This entry searches for the biaxial strain in the (001) plane at which SiGeSnN4 (Pm) has a mean nearest-neighbour distance of 1.8205 Å, within 0.0008 Å. All runs use PBE in VASP 6.6.1. Runs are available only at -2, -1, 0, +1 and +2 %.

At +2 %, the first run gives 1.8337 Å. So far the value is too high. The search moves to 0 % because stretching a crystal usually moves its atoms apart. Result: 1.8262 Å. The last step went the right way, but not far enough. The next run is at -1 %, further on. It gives 1.8224 Å. That step was too small. The next run goes further, to -2 %. It gives 1.8183 Å. Settings -2 % and -1 % bracket the target of 1.8205 Å. Both miss the tolerance. -1 % comes closest, with 1.8224 Å. The target would be reached at about -1.5 % on a straight line between them.

For reference, the table repeats all runs in the order they were carried out.

| strain (%) | mean nearest-neighbour distance (Å) |
|---|---|
| 2 | 1.8337 |
| 0 | 1.8262 |
| -1 | 1.8224 |
| -2 | 1.8183 |